The aim is to find the biaxial strain in the (100) plane that gives ZrSi5N8 (Pm) a density of 3.42 g/cm³, within 0.01 g/cm³. This is worked out with a series of calculations using GFN1-xTB in tblite 0.8.0. Runs are possible at -2.4, -1.6, -0.8 and 0 %, and at no other settings.

We start at 0 % and get 3.39 g/cm³.

The value so far is too low. Since stretching a crystal usually lowers its density, the next setting to try is -0.8 %, which gives 3.42 g/cm³. That is close enough, and the search ends.